Which of 8 crystals that contain oxygen has a maximum zone-centre phonon frequency without LO shift of 935 cm⁻¹, within 20 cm⁻¹? To find out, we run PBE calculations in GPAW 26.7.0, one candidate per run.

Here is the mean nearest-neighbour distance for every candidate, taken from earlier calculations:

| candidate | structure | mean nearest-neighbour distance (Å) |
|---|---|---|
| K2Si2Pb2O7 | P-3 | 1.9297 |
| Mg2ZnCdO4 | P3m1 | 2.0149 |
| GeSn3O8 | Cmmm | 1.9936 |
| TiSnO4 | Cmmm | 2.0008 |
| RbClO4 | F-43m | 1.7768 |
| LaTaSi2O8 | I-4m2 | 1.7624 |
| VO2 | fluorite | 2.0627 |
| Ag2O | Pn-3m | 2.0838 |

Earlier results for crystals that contain oxygen show that those with a larger mean nearest-neighbour distance mostly have a lower maximum zone-centre phonon frequency without LO shift, so we use that to choose. The search opens with VO2, with a maximum zone-centre phonon frequency without LO shift of 546 cm⁻¹. Below the target. Next is RbClO4, whose mean nearest-neighbour distance is smaller at 1.7768 Å, giving 1047 cm⁻¹. The value is too high. A crystal with a larger mean nearest-neighbour distance is taken next, GeSn3O8 (1.9936 Å), and gives 735 cm⁻¹. This undershoots. The search turns to K2Si2Pb2O7, whose mean nearest-neighbour distance is smaller at 1.9297 Å. The result is 958 cm⁻¹. So this is where the search ends up after four runs. From the results so far and the rule we used to steer it, the crystal we want should have a mean nearest-neighbour distance between 1.9297 Å and 1.9936 Å, with 935 cm⁻¹ as the goal. None of the candidates we haven't tried yet falls inside that range. The closest result was for K2Si2Pb2O7, at 958 cm⁻¹.